To find the strain along [0001] under uniaxial stress at which InSb (wurtzite) had a density of 5.67 g/cm³, within 0.01 g/cm³, a series of HSE12s calculations was run in VASP. Runs could be performed only at -2.4, -1.2, 0 and +1.2 %.

A first run was made at 0 % and gave 5.63 g/cm³. The result up to this point had been too low. As stretching a crystal usually lowers its density, −1.2 % lay on the side that should correct this, and it gave 5.67 g/cm³. That value was close enough to 5.67 g/cm³, and no further runs were made. In total the search took two runs.